**Screening crystals of space group Imm2 by formation energy**

Among 13 crystals of space group Imm2, we look for one with a formation energy of -1.01 eV/atom within 0.09 eV/atom, calculating the formation energy with PBEsol in Quantum ESPRESSO for one candidate at a time.

The table below lists the known mean atomic mass of every candidate.

<table>
<tr><th>candidate</th><th>mean atomic mass (u)</th></tr>
<tr><td>Al2In3P5</td><td>55</td></tr>
<tr><td>Hf3Ti</td><td>146</td></tr>
<tr><td>ZnSiO3</td><td>28</td></tr>
<tr><td>Al5P3N2</td><td>26</td></tr>
<tr><td>In3As2N</td><td>85</td></tr>
<tr><td>CaMg3CdO5</td><td>31</td></tr>
<tr><td>Zn5TeSe3S</td><td>72</td></tr>
<tr><td>BaSrTi2O6</td><td>42</td></tr>
<tr><td>TaNbFe2O8</td><td>43</td></tr>
<tr><td>CrW2MoO12</td><td>44</td></tr>
<tr><td>CrOsW2O12</td><td>50</td></tr>
<tr><td>BaSrZnO3</td><td>56</td></tr>
<tr><td>Zn2CdSe2S</td><td>72</td></tr>
</table>

For crystals of space group Imm2, earlier results link a higher mean atomic mass to a mostly higher formation energy, and the search relies on this link.

For the first candidate, Hf3Ti, the calculation yields 0.03 eV/atom. We continue with In3As2N, whose mean atomic mass is lower at 85 u, because the last result is too high. This yields -0.04 eV/atom. The value exceeds the target, so we move to Al2In3P5, whose mean atomic mass of 55 u is lower. It gives -0.35 eV/atom. Since the result is too high, the next candidate has a lower mean atomic mass. We choose CaMg3CdO5 (31 u) and obtain -2.40 eV/atom. This is too low, so we turn to a crystal with a higher mean atomic mass: CrOsW2O12, with 50 u, which gives -1.72 eV/atom. None of the untried candidates has a mean atomic mass between 50 u and 55 u, the range in which the results so far and the search rule place the wanted crystal. The search therefore ends after five runs without finding it. The closest value belongs to Al2In3P5, at -0.35 eV/atom.